## Matching a desired ionisation energy across films that contain phosphorus

We seek, among 12 films that contain phosphorus, a crystal whose ionisation energy equals 5.3 eV to within 0.1 eV, calculating the ionisation energy of each candidate in turn with GPAW 26.7.0 using HSE06@PBE. All crystals were first relaxed at the LDA level, and these structures were then used throughout. For each of the candidates, the band gap has already been calculated in earlier work, and these values are collected in the table below.

| candidate | crystal structure | film | band gap (eV) |
|---|---|---|---|
| Ga2AsP(11-20) | R3m | 3.9 Å | 2.4 |
| AlIn2As2P(010) | Cm | 4.1 Å | 2.4 |
| GaIn2AsP2(010) | Imm2 | 18.3 Å | 1.6 |
| In3SbP2(110) | – | 12 Å, Sb at the surface | 0.9 |
| B6AsP2N3(10-10) | P31m | 13.0 Å | 0.7 |
| BP(110) | – | 8 Å, P at the surface | 1.3 |
| AlGa2P3(11-20) | P3m1 | 3.8 Å | 2.7 |
| NaSnP(11-20) | P6_3mc | 7.7 Å | 1.6 |
| GaP(10-10) | wurtzite | 9.9 Å | 2.1 |
| In3AsP2(100) | Imm2 | 8.3 Å | 1.8 |
| B3PN2(100) | Imm2 | 5.5 Å | 2.8 |
| Ba2PCl(11-20) | R-3m | 6.8 Å | 1.2 |

Since earlier results for films that contain phosphorus show that those with a larger band gap mostly have a higher ionisation energy, the band gap of each candidate offered a guide to where its ionisation energy would lie.

Beginning with AlIn2As2P(010), one obtains an ionisation energy of 5.8 eV. Because the last value is too high, GaP(10-10) is chosen next for its smaller band gap of 2.1 eV, yielding 5.6 eV. As the result exceeds the target, the search turns to a crystal with a smaller band gap, namely In3AsP2(100) (1.8 eV), and obtains 5.5 eV. On a linear estimate from the two latest results, the target corresponds to a band gap of roughly 1.2 eV, so Ba2PCl(11-20) (1.2 eV), the closest of those left, is calculated next and yields 3.3 eV. The value lies below the target, which points to a candidate whose band gap is larger. For GaIn2AsP2(010), with 1.6 eV, the result is 5.3 eV. This value matches the target of 5.3 eV within the tolerance, so this crystal is the one sought.